Tuning the surface energy of InAg (WC type) by thickness of a film with (11-20) faces

Search over thickness of a film with (11-20) faces for InAg (WC type). Target surface energy: 0.537 J/m² within 0.007 J/m². Each run is a PET-MAD-S 1.6 calculation in UPET. The choice is limited to 4.8, 6.4, 7.9 and 9.5 Å. Runs at other settings are not possible.

The first run is at 6.4 Å. It gives 0.561 J/m².
Above target. With one point the trend is unknown, so 4.8 Å is tried next. Result: 0.660 J/m².
The value moved away from the target. 7.9 Å, on the other side, gives 0.541 J/m².
The value is within the tolerance. The target was 0.537 J/m². Runs made: three runs.